Among 11 crystals of space group P-6m2, one was sought with a density of states near the Fermi level of 0.392 states/eV per atom, within 0.030 states/eV per atom. The AM05 calculations, run in Quantum ESPRESSO 7.5, took one candidate at a time. The structures used here had first been relaxed with r2SCAN.

The table gives the mean atomic mass of each candidate, known in advance.

```
candidate  mean atomic mass (u)
Ti4InGeC2                    50
TaCo6Mo                      79
Ti4AlInC2                    45
TaRh6Mo                     112
TaPt6Mo                     181
ZnGa2GeO6                    37
Ti4InSnC2                    56
MgTi4InC2                    44
RhRu9                       101
ZnAl2GeO6                    29
In2CuSnO6                    51
```

Previous calculations on crystals of space group P-6m2 had shown a tendency for the density of states near the Fermi level to be higher when the mean atomic mass was higher. That tendency guided which candidate came next.

1. The calculation for In2CuSnO6, the first candidate, gave 0.241 states/eV per atom.
2. The result fell short, so a crystal with a higher mean atomic mass came next. TaCo6Mo, at 79 u, gave 0.986 states/eV per atom.
3. According to a linear estimate, the target corresponded to a mean atomic mass of about 57 u. The best match left was Ti4InSnC2, at 56 u, giving 0.376 states/eV per atom.

This crystal met the target, and the search ended there.